At which biaxial strain in the (001) plane does the minimum direct gap of HfPbO3 (I4/m) reach 2.275 eV, within 0.006 eV? We answer this with PBEsol calculations in GPAW. The available runs cover 0, +1, +2 and +3 % and no other settings.

The first run, at 0 %, gives 2.236 eV. Run one was made at the edge of the available settings. Its value was too low, which leaves settings on one side only. Setting +1 % comes next and gives 2.279 eV. That meets the target of 2.275 eV within the tolerance. The search ends after two runs. By interpolation, the setting for exactly 2.275 eV lies near +0.91 %.